# Tuning the minimum direct gap of MgZnO2 (Cm) by biaxial strain in the (010) plane

The aim is to find the biaxial strain in the (010) plane at which the minimum direct gap of MgZnO2 (Cm) reaches 1.72 eV, within 0.01 eV. This is determined by a series of LDA calculations in CP2K. Calculations are available only at the following settings: -1, 0, +1 and +2 %.

At 0 %, the initial calculation yields 1.64 eV. This is below the target, and a single run does not show in which direction to move. A second run is therefore made at +1 %, giving 1.57 eV. The last two results, joined by a straight line, point to about −1.1 %. Calculation at the nearest available setting, −1 %, returns 1.72 eV. This is within the tolerance around the target, and no further runs are needed. The search required three runs in total.